**Selecting among cadmium-doped crystals by substitution energy**

Which of 8 cadmium-doped crystals has a substitution energy of 0.8 eV, within 0.2 eV? To answer this, the candidates are calculated one at a time with PBEsol in Quantum ESPRESSO. Below, the distance to the site's neighbours of each candidate is given. All values stem from earlier calculations.

```
candidate   crystal structure                      defect  mean distance to neighbours (Å)
NaTlO2                   R-3m  Cd-doped, cell of 28 atoms                             2.30
SrAlSi                  P-6m2  Cd-doped, cell of 24 atoms                             2.51
Sc2AlIn2N5                R3m  Cd-doped, cell of 40 atoms                             2.30
AlB2N3                  I-4m2  Cd-doped, cell of 30 atoms                             2.04
InPt3              Cu3Au type  Cd-doped, cell of 32 atoms                             2.82
Li2AlGaO4                C2/m  Cd-doped, cell of 32 atoms                             2.17
Ag5Au                   P-3m1  Cd-doped, cell of 24 atoms                             2.89
Sc2AlInN4                Pmm2  Cd-doped, cell of 32 atoms                             2.37
```

The choice is guided by earlier results. For cadmium-doped crystals, those with a larger distance to the site's neighbours mostly show a lower substitution energy. First, Cd-doped Ag5Au is calculated. The result is −0.3 eV. The result is too low. The next candidate is Cd-doped InPt3, with a smaller distance to the site's neighbours of 2.82 Å. It gives 0.9 eV. This crystal is the one sought. The search took two runs.